### Required biaxial strain in the (0001) plane for a given mean nearest-neighbour distance of CdHgS2 (R3m)

I want to know at what biaxial strain in the (0001) plane the mean nearest-neighbour distance of CdHgS2 (R3m) comes to 2.498 Å, within 0.002 Å, and I determine this from Stillinger-Weber calculations run in LAMMPS. Runs are available only at -2.4, -1.2, 0, +1.2 and +2.4 %.

The first run, at 0 %, gives 2.529 Å. It is known that stretching a crystal usually moves its atoms apart. The value I have is too high, so I stepped to −2.4 % on the appropriate side and obtained 2.497 Å. This value is acceptable, and I stopped the search. For exactly 2.498 Å, interpolation between the runs gives roughly −2.32 %.